Locating a required minimum direct gap among crystals of space group P-4m2

Among 10 crystals of space group P-4m2, we seek a minimum direct gap of 2.4 eV, within 0.1 eV. Each trial is one PBEsol calculation in GPAW 26.7.0. The geometries come from an earlier relaxation with another method, PBE. Each candidate's mean atomic mass is available from the start:

```
candidate   mean atomic mass (u)
GaAlAs2                       62
Ga2AsP                        61
Al2Ga3InN6                    38
HfTiO4                        48
AlIn5P6                       66
LaNbO4                        49
HfTi3O8                       38
LuNbO4                        55
ZrSn3O8                       48
ZrTiO4                        34
```

Earlier results for crystals of space group P-4m2 show that a higher mean atomic mass mostly goes with a smaller minimum direct gap. This guides the choice.

The search begins with LuNbO4, giving 1.9 eV. The result is below the target, so we move to a lower mean atomic mass and take HfTiO4, at 48 u. Result: 2.4 eV. This is the crystal sought, found after two runs.